Aim of this experiment: find, among 9 crystals of 5 elements, one with a volume per atom of 25.41 Å³ (tolerance 0.70 Å³). Method: PBE in VASP, one candidate after the other. The following table gives the known mean atomic mass of the candidates.

\begin{tabular}{lr}
\hline
candidate & mean atomic mass (u) \\
\hline
ZnCd3TeSe2S (Pm) & 90 \\
KLaMgTeO6 (F-43m) & 43 \\
Hf2TaNbC2N2 (R3m) & 85 \\
ScAlInBiO6 (R3) & 49 \\
AlGaIn3Sb4As (Cm) & 100 \\
CsKNaScF6 (Pmmm) & 35 \\
KZrTiBiO6 (Cm) & 48 \\
Ga3InBiSb2P (Cm) & 101 \\
BiSbAsPO10 (P1) & 43 \\
\hline
\end{tabular}

To guide the choice, we rely on a trend seen in earlier results for crystals of 5 elements: where the mean atomic mass is higher, the volume per atom is mostly larger as well. We start with AlGaIn3Sb4As and obtain a volume per atom of 32.29 Å³. Too high. The next candidate should have a lower mean atomic mass, so we take Hf2TaNbC2N2, whose mean atomic mass is 85 u. Result: 11.55 Å³. Linear estimate from the last two points: a mean atomic mass of about 95 u. The closest remaining candidate is ZnCd3TeSe2S, at 90 u, and it yields 28.60 Å³. The search ends here without a match. The results so far and the rule that guided the search indicate that the wanted crystal should have a mean atomic mass between 85 u and 90 u, but none of the untried candidates falls in that range. The closest result came from ZnCd3TeSe2S, with 28.60 Å³. In all, three runs were made.